MoB2 (P6/mmm): adjusting pressure to reach a chosen lattice parameter c

We look for the pressure that gives MoB2 (P6/mmm) a lattice parameter c of 3.233 Å, to within 0.004 Å, using PBEsol in GPAW 26.7.0. We can run the calculations only at 0, 5, 10, 15 and 20 GPa.

Starting point 0 GPa. Result: 3.280 Å. So far the value is too high, and pressure usually shortens the lattice parameters. This points to 10 GPa as the next setting. It gives 3.239 Å. Still short of the target after a step in the right direction. A run further on, at 15 GPa, gives 3.221 Å. Between the neighbouring settings 10 GPa and 15 GPa, the result passes 3.233 Å, but neither run lands within the tolerance. The closest setting is 10 GPa with 3.239 Å. A linear estimate places the target at roughly 11.7 GPa.